The aim is to identify one of 9 crystals that contain tin with a maximum zone-centre phonon frequency without LO shift of 795.6 cm⁻¹, accurate to 8.0 cm⁻¹, and PET-OMat-S+D3(BJ) calculations in UPET are carried out candidate by candidate. Earlier calculations provide the mean nearest-neighbour distance for every candidate, as summarised below.

```
candidate,structure,mean nearest-neighbour distance (Å)
V2Sn2SeS7,P3m1,2.48
Sn5Se7S3,Cm,2.66
GeSnSeS3,P3m1,2.53
GeSnAs2,R3m,2.60
SnSe2,rutile,2.68
SnS2,P6_3mc,2.58
GeSn5N8,Pm,1.99
ZrHfNi2Sn2,R3m,2.61
SiSnSe2S2,Pm,2.44
```

Since earlier results for crystals that contain tin show that those with a larger mean nearest-neighbour distance mostly have a lower maximum zone-centre phonon frequency without LO shift, the mean nearest-neighbour distance of each candidate offered a guide to where its maximum zone-centre phonon frequency without LO shift would lie.

The first calculation, for ZrHfNi2Sn2, returns 236.3 cm⁻¹. Too low a result leads next to GeSn5N8, whose mean nearest-neighbour distance of 1.99 Å is smaller, and the calculation gives 794.5 cm⁻¹. As this result meets the target within the tolerance, this crystal is the one being looked for, and the search was complete after two runs.